# Selecting among crystals of three elements by their volumes per atom

Which of 11 crystals of three elements reaches a volume per atom of 10.7 Å³ within 0.8 Å³? I address this with LDA calculations in CP2K, one candidate after another. For guidance, the table below gives the known mean atomic mass of each candidate.

```
candidate     structure  mean atomic mass (u)
TlBiS2             R-3m                119.37
ScGaO3               Cm                 32.54
Si3GeC4            P3m1                 25.62
ZrNiGe     half-Heusler                 74.18
GeSn2C            P-4m2                 80.52
In2SbAs            P3m1                106.58
MgZn3Se4            R3m                 67.04
Sn2TeSe3           C2/m                100.32
Hg4Te3S           P-43m                152.15
Ge2Sb2O5          P-3m1                 52.09
Al2InN3            P3m1                 35.13
```

I guide the selection by a trend seen in earlier results for crystals of three elements: a higher mean atomic mass mostly comes with a larger volume per atom.

I begin with MgZn3Se4 and find a volume per atom of 22.8 Å³.

The result exceeds the target. I therefore choose Si3GeC4, whose mean atomic mass is lower at 25.62 u, and obtain 10.4 Å³.

This crystal matches the target of 10.7 Å³ within the tolerance, so it is the one I was looking for. The search took two runs.